**The share of Au replaced by Ag that gives Au (P6_3/mmc) a chosen lattice parameter c**

Calculations with PBEsol, run in SIESTA 5.4.2, were used to find the share of Au replaced by Ag that brings the lattice parameter c of Au (P6_3/mmc) to 9.4473 Å, allowing a deviation of 0.0080 Å. For this question the available runs cover 0, 25, 50, 75 and 100 % only.

The opening run is made at 0 % and comes out at 9.5440 Å.

Too high at the extreme setting, so the next run moves inward. At 50 % the result is 9.4472 Å. This result lies within the tolerance, and the search ends.